Target: an effective hole mass of 0.40 mₑ, with a tolerance of 0.01 mₑ, from a pool of 10 crystals that contain zinc. We calculate candidates one by one with PBE+D4 in CP2K 2026.2. The crystal structures were relaxed beforehand with PBEsol, a different method from the one used here. Earlier calculations provide the minimum direct gap for every candidate, listed in the following table.

| candidate | structure | minimum direct gap (eV) |
|---|---|---|
| ZnGa2S4 | I-4 | 2.413 |
| Mg3Zn4CdO8 | Pm | 0.882 |
| ZnHgS2 | P3m1 | 0.304 |
| Zn5SeS4 | R3m | 1.633 |
| Mg3Zn5SeS7 | P3m1 | 1.727 |
| MgZnCd2O4 | Pm | 0.537 |
| Zn4TeSe2S | Pm | 0.813 |
| ZnGa2Se4 | I-4 | 1.525 |
| ZnGa2Te4 | I-4 | 1.348 |
| ZnSe | R3m | 1.333 |

In earlier results for crystals that contain zinc, the effective hole mass was mostly larger where the minimum direct gap was larger. This tells us which candidate to try next.

We start with ZnGa2Te4: 0.21 mₑ.

Below the target, so a larger minimum direct gap is next: ZnGa2S4 with 2.413 eV. Result: 0.45 mₑ.

Above the target, so a smaller minimum direct gap is next: Mg3Zn5SeS7 with 1.727 eV. Result: 0.45 mₑ.

That is too high, so the next pick has a smaller minimum direct gap: ZnGa2Se4, at 1.525 eV. It gives 0.28 mₑ.

From the last two results, a straight line gives a minimum direct gap of about 1.668 eV. Closest among the rest is Zn5SeS4 at 1.633 eV, which gives 0.40 mₑ.

That matches the target 0.40 mₑ within the tolerance, so this is the crystal we wanted.